We searched for the pressure that brings the effective hole mass of LiV4BiO12 (P-1) to 0.85 mₑ within 0.01 mₑ, using r2SCAN in VASP. The possible settings are 0, 2.5, 5, 7.5 and 10 GPa, and no others.

First result: 0.82 mₑ, at 10 GPa. Since the first run was already at an end of the range and came out too low, all remaining settings lie on one side. 7.5 GPa is next and gives 0.85 mₑ. That is within tolerance, so no further run is needed. The search took two runs.